We want the uniaxial strain along z at which the pressure of ZnSe (zinc blende) comes to 0.4 GPa, give or take 0.1 GPa. Calculations with r2SCAN in the unnamed code should tell us. We can run the calculations at -3, -2.5, -2, -1.5, -1 and −0.5 % and at no other settings.

The first run, at −3 %, gives 2.1 GPa.

So far the result is too high. We know that stretching a crystal lowers the pressure in it, so that points to −1.5 % as the next setting. It gives 1.0 GPa.

A straight line through the last two runs reaches the target at about −0.68 %. The nearest available setting is −0.5 %, which gives 0.3 GPa.

That is inside the tolerance, so the search stops here after three runs.